This search goes through 10 crystals that contain gallium, calculating one minimum direct gap at a time with optB88-vdW in CP2K 2026.2, until one comes within 0.07 eV of 1.49 eV.

The mean nearest-neighbour distance of each candidate is known from earlier calculations and is listed below.

| candidate | mean nearest-neighbour distance (Å) |
|---|---|
| GaAlAs2 (I-42d) | 2.4864 |
| Ga4As3P (P-43m) | 2.4489 |
| Al3Ga2As5 (R3m) | 2.4850 |
| Al2GaP3 (Imm2) | 2.3821 |
| GaInSeS (R3m) | 2.5424 |
| Al6GaSbAs6 (R3m) | 2.4954 |
| YGaN2 (R-3m) | 2.2824 |
| AlGa4P5 (R3m) | 2.3870 |
| GaBPN (P-6m2) | 1.8601 |
| Al2GaP3 (I-4m2) | 2.3802 |

For crystals that contain gallium, a larger mean nearest-neighbour distance has mostly gone together with a smaller minimum direct gap in earlier results, and this helps us decide which candidate to try.

We begin with GaAlAs2. Its minimum direct gap comes out as 0.89 eV. Since the result is below the target, we look for a smaller mean nearest-neighbour distance. YGaN2, at 2.2824 Å, gives 1.63 eV. From a linear estimate, a mean nearest-neighbour distance of about 2.3210 Å should hit the target. Of the remaining crystals, Al2GaP3 (I-4m2) is closest at 2.3802 Å, and its result is 1.90 eV. For Al2GaP3 (I-4m2), the value moved away from the target, contrary to the rule of thumb. This shows that the mean nearest-neighbour distance does not decide everything, and we continue. Since the result is above the target, we look for a larger mean nearest-neighbour distance. Al3Ga2As5, at 2.4850 Å, gives 0.74 eV. Drawing a straight line through the previous two points, the target should be near a mean nearest-neighbour distance of 2.4172 Å. The nearest remaining candidate is AlGa4P5, at 2.3870 Å, which gives 1.48 eV. Since this is close enough to 1.49 eV, we have found the crystal and stop here after five runs.